For BaCaTi2O6 (Fm-3m), the biaxial strain in the (110) plane that gives a volume per atom of 12.047 Å³, within 0.030 Å³, is sought with PBEsol calculations in VASP. Runs can be made at 0, +1, +2 and +3 % and at no other settings.

Run one: +2 %, with 12.378 Å³. So far the result is too high, and stretching a crystal usually gives it more volume. The search therefore moves to +1 %: 12.210 Å³. The last two runs, joined by a straight line, point to about 0.0 %. 0 % is the closest available and gives 12.044 Å³. That is close enough to 12.047 Å³, within tolerance, so no further run is made.